The task was to find the biaxial strain in the (0001) plane that brought the electronic permittivity of GaAlN2 (P3m1) to 5.197, within 0.007. Calculations were done with PBE in VASP 6.6.1. Runs were possible only at 0, +0.75, +1.5 and +2.25 %.

The first run, at +1.5 %, gave 5.242.
As the value was too high and the direction unclear, we made a second run at +2.25 %. The result was 5.290.
Following a straight line through the previous two runs to about +0.80 %, we ran at the nearest setting, +0.75 %, and obtained 5.197.
It was within the tolerance, so the search stopped there.